Screening crystals that contain sulfur by formation energy

Target: a formation energy of -1.4501 eV/atom, within 0.0200 eV/atom. The candidates are 17 crystals that contain sulfur. Their formation energy is calculated one by one with PBE+D3 in CP2K. For each candidate, the mean nearest-neighbour distance is known from previous calculations. The table collects these values.

```
candidate	structure	mean nearest-neighbour distance (Å)
Zn5SnS6	P3m1	2.37
BaGeSO2	P4/mmm	2.32
CdBi2S4	I-42d	2.64
Zn5HgS6	P3m1	2.35
Bi4Sb4Te5SeS6	Pm	2.84
Zn2Cd2SeS3	Amm2	2.42
Zn4Se3S	Cm	2.39
Ga2SeS	P-6m2	2.42
Zn6Te2Se3S	C2	2.44
Ag2SeS	R-3m	2.65
Zn2Cd2TeS3	P3m1	2.45
In6Te4Se3S2	Cm	2.67
Sb2S3	R-3m	2.73
Hg3SeS2	C2	2.44
Zn2Cd2Te3S	Cm	2.57
Cd5Hg2TeS6	R3m	2.57
AlGa2InS6	Cm	2.37
```

Among crystals that contain sulfur, a larger mean nearest-neighbour distance mostly goes with a higher formation energy. Earlier results show this. The choice of candidate follows from it.

The search starts with Sb2S3. The result is -0.2836 eV/atom. That is too high. The next candidate has a smaller mean nearest-neighbour distance. It is Zn5HgS6, with a mean nearest-neighbour distance of 2.35 Å. It gives -0.7857 eV/atom. The result is above the target. So a crystal with a smaller mean nearest-neighbour distance comes next: BaGeSO2, at 2.32 Å. It yields -1.4625 eV/atom. The match is found. The search ends here, after three runs.